Share of Cl replaced by I and the band gap of KCl (rock salt)

The aim is to find the share of Cl replaced by I at which the band gap of KCl (rock salt) reaches 4.9 eV, within 0.1 eV. Calculations with PBEsol in FLEUR are used to answer this. Calculations are available only at 0, 25, 50, 75 and 100 %, so the question can be answered only for these settings.

For the first run, at 50 %, the value obtained is 4.2 eV. The value is too low. Since one run alone does not indicate the direction, a second calculation follows at 100 %, yielding 3.9 eV. Since the last step moved away from the target, the search turns to the other side, to 25 %, which gives 4.5 eV. The direction of the last step was correct, but the target was not reached. Continuing to 0 % gives 5.1 eV. The target 4.9 eV falls between the results for 0 % and 25 %, which are adjacent settings. Both miss the tolerance. Closest: 0 %, at 5.1 eV. A straight line between the two results crosses the target near 8 %.